The goal is a band gap of 1.000 eV for BP (zinc blende), within 0.030 eV. We change the biaxial strain in the (111) plane and calculate the band gap with PBEsol, using FLEUR. You can run the calculation at -4.5, -3, -1.5 and 0 %, but at no other setting.

At -4.5 %, the first run gives 0.529 eV.

Our first run took an end setting. The value came out too low. So we can only move in one direction. We try -3 % and get 0.807 eV.

A linear estimate from the last two runs gives about -2.0 %. The nearest setting available is -1.5 %. There we get 0.999 eV.

This is within the tolerance, so the search ends.